In this example we search among 16 crystals of two elements. The goal is a density of 3.98 g/cm³, within 0.30 g/cm³. We run PBEsol+SOC calculations in the unnamed code, one candidate after another.

Before starting, look at the mean atomic mass. The table gives it for all candidates.

\begin{tabular}{lr}
\hline
candidate & mean atomic mass (u) \\
\hline
TlAs (CsCl type) & 139.7 \\
SnTe (rock salt) & 123.2 \\
SnO2 (P4\_2/nmc) & 50.2 \\
CaB6 (Pm-3m) & 15.0 \\
SiGe (I-4m2) & 50.4 \\
CaSn3 (Cu3Au type) & 99.1 \\
GeO2 (P3\_121) & 34.9 \\
YSn3 (Cu3Au type) & 111.3 \\
GaBi (zinc blende) & 139.4 \\
HfO2 (P4\_2/nmc) & 70.2 \\
LaHg (CsCl type) & 169.8 \\
WO3 (ReO3 type) & 58.0 \\
TlBi (CsCl type) & 206.7 \\
AuSn (NiAs type) & 157.8 \\
Ag2O (Pn-3m) & 77.2 \\
Mg3Sb2 (P-3m1) & 63.3 \\
\hline
\end{tabular}

We can use earlier results for crystals of two elements. In these, a higher mean atomic mass usually comes with a higher density. So the mean atomic mass helps us choose.

Let us begin with SnTe. Its density is 6.58 g/cm³.

The result is above what we want. We turn to HfO2, which has a lower mean atomic mass of 70.2 u. Its calculation gives 10.64 g/cm³.

Here the rule of thumb fails. HfO2 moved us away from the target. The mean atomic mass does not explain everything. We continue. Being too high, the last result points to a lower mean atomic mass. CaB6, with 15.0 u, is calculated next and gives 2.48 g/cm³.

A linear estimate from the last two results places the target near a mean atomic mass of 25.1 u. The closest remaining candidate is GeO2, at 34.9 u, giving 4.25 g/cm³.

That is a match. The crystal meets the target of 3.98 g/cm³, and the search ends after four runs.